Matching a target mean nearest-neighbour distance in Al3GaIn2N6 (P31m) by varying the share of N replaced by P

The mean nearest-neighbour distance of Al3GaIn2N6 (P31m) is to be brought to 2.05 Å, within 0.01 Å. The required share of N replaced by P is found by runs with SevenNet-0, done in SevenNet. Runs are possible only at 0, 33.3, 50, 83.3 and 100 %.

A first run at 50 % gives 2.08 Å. The value is too high. Which way to go cannot be told from one run. A second run at 0 % gives 1.96 Å. A straight line through the last two results points to about 37 %. The closest available setting, 33.3 %, gives 2.05 Å. The tolerance is met, so no further runs are needed.